Controlling the mean nearest-neighbour distance of Si5Sn7 (P3m1) with the biaxial strain in the (0001) plane

The question is at which biaxial strain in the (0001) plane the mean nearest-neighbour distance of Si5Sn7 (P3m1) reaches 2.574 Å, within 0.001 Å. I answered it with PBEsol calculations in VASP. Runs are restricted to the following settings: -3, -2, -1 and 0 %.

The first run, at 0 %, gives 2.581 Å.

So far the value is too high. The next setting follows from the fact that stretching a crystal usually moves its atoms apart, which points to -2 %. Its result is 2.565 Å.

From the last two runs, a linear estimate lands at about -0.9 %. At -1 %, the closest setting available, the result is 2.574 Å.

With this result inside the tolerance, the search is complete after three runs.